At which strain along [100] under uniaxial stress does the volume per atom of NiWMo2 (Cmm2) reach 14.20 Å³, within 0.01 Å³? We answer this with PBEsol calculations in GPAW. We can only run the calculation at -1.6, -0.8, 0, +0.8 and +1.6 %. No other settings are available.

We begin with -1.6 % and obtain 14.17 Å³.

With the value too low, and knowing that stretching a crystal usually gives it more volume, we choose -0.8 %. This run gives 14.20 Å³.

The value matches 14.20 Å³ within the tolerance, and no further run is needed.